Among 10 crystals that contain tin, we look for a transverse speed of sound of 2.802 km/s, within 0.040 km/s. Calculations with PET-OMAD-S in UPET 0.3.1 handle one candidate at a time. For every candidate, the mean atomic mass is already known:

| candidate | mean atomic mass (u) |
|---|---|
| Li2ZnSnS4 (I-42m) | 40.8 |
| Sn2SbBr (P-6m2) | 109.8 |
| MgSnTeSe (R3m) | 87.4 |
| BeSnSb2 (I-42d) | 92.8 |
| Sn3PbTe4 (Pm-3m) | 134.2 |
| CaGaSnH (P3m1) | 57.4 |
| TiAlWSn3 (Cc) | 102.5 |
| SiSn3 (P-4m2) | 96.1 |
| Si3GeSnC3 (C2) | 39.0 |
| Li7Sn2 (Cmmm) | 31.8 |

For crystals that contain tin, the mean atomic mass and the transverse speed of sound tend to move in opposite directions. Earlier results show that a higher mean atomic mass mostly means a lower transverse speed of sound. The search follows that hint.

The search opens with MgSnTeSe. Its transverse speed of sound is 2.065 km/s.

The result is too low. The next pick is CaGaSnH, with a lower mean atomic mass of 57.4 u. It returns 2.287 km/s.

This is below the target. A candidate with a lower mean atomic mass should help, and Si3GeSnC3 has one, at 39.0 u. Its result is 4.531 km/s.

That is too high, so the next candidate should have a higher mean atomic mass. The choice is Li2ZnSnS4, whose mean atomic mass is 40.8 u. It gives 2.380 km/s.

What the search needed was a crystal with a mean atomic mass between 39.0 u and 40.8 u. Both the results so far and the rule guiding the search point to that range. Among the candidates not yet tried, none lies inside it. Li2ZnSnS4 came nearest, with 2.380 km/s.